Among 11 crystals of space group Cmmm, we searched for one with a band gap of 2.441 eV, within 0.100 eV, calculating the band gap with SCAN in GPAW 26.7.0 for one candidate at a time. Prior to these calculations, the structures were relaxed with PBE. The mean atomic mass, already known for every candidate, is listed in the following table.

| candidate | mean atomic mass (u) |
|---|---|
| HfGeO4 | 53 |
| HfTiO4 | 48 |
| HfVO4 | 49 |
| HfSnO4 | 60 |
| Ge3SnTe4 | 106 |
| TaAsO4 | 53 |
| TaV | 116 |
| HfSiO4 | 45 |
| YRu2ReSi2 | 89 |
| CuGe3Te4 | 99 |
| YTaO4 | 56 |

Earlier results for crystals of space group Cmmm showed that those with a higher mean atomic mass mostly had a smaller band gap. This trend guided the choice of candidates.

The calculation for CuGe3Te4, the first candidate, yielded 0.000 eV. This result was too low, so a crystal with a lower mean atomic mass was taken next: HfVO4, with 49 u, gave 0.465 eV. Since the value fell short of the target, the next candidate was chosen with a lower mean atomic mass. The calculation for HfSiO4 (45 u) yielded 2.398 eV. The search among crystals ended here, as this candidate matched the target within the tolerance.